# Matching a wanted formation energy within crystals that contain boron

The goal is a formation energy of -0.1761 eV/atom, within 0.0300 eV/atom, found among 11 crystals that contain boron. The formation energy of each candidate is calculated in turn with r2SCAN+rVV10 in VASP.

From earlier calculations, we already know the volume per atom of every candidate. The table lists them.

| candidate | structure | volume per atom (Å³) |
|---|---|---|
| AlBAsN | Amm2 | 16.15 |
| B4AsN3 | Amm2 | 10.99 |
| GaBAsN | Amm2 | 16.35 |
| AlB3N4 | P-6m2 | 10.62 |
| B3PN2 | R32 | 12.50 |
| B4P3N | Imm2 | 14.59 |
| GaBN2 | Amm2 | 10.95 |
| Ga3B3PN5 | P3m1 | 9.81 |
| AgB | P6_3/mmc | 12.74 |
| InBAsN | Amm2 | 19.37 |
| Ga2BSbN2 | P3m1 | 13.92 |

Among crystals that contain boron, a larger volume per atom has mostly gone with a higher formation energy in earlier results. That guides the choice here. For GaBN2, the first candidate, the calculation gives -0.6989 eV/atom. The result is too low. We move to B4P3N, whose volume per atom is larger at 14.59 Å³, and get -0.2302 eV/atom. That is below the target. A crystal with a larger volume per atom should help, so AlBAsN (16.15 Å³) is next, giving -0.6501 eV/atom. The rule of thumb fails for AlBAsN, whose result moved away from the target. The volume per atom is clearly not the whole story. Since the result is too low, we turn to InBAsN, which has a larger volume per atom (19.37 Å³). It gives -0.1948 eV/atom. Found it after four runs. The search ends.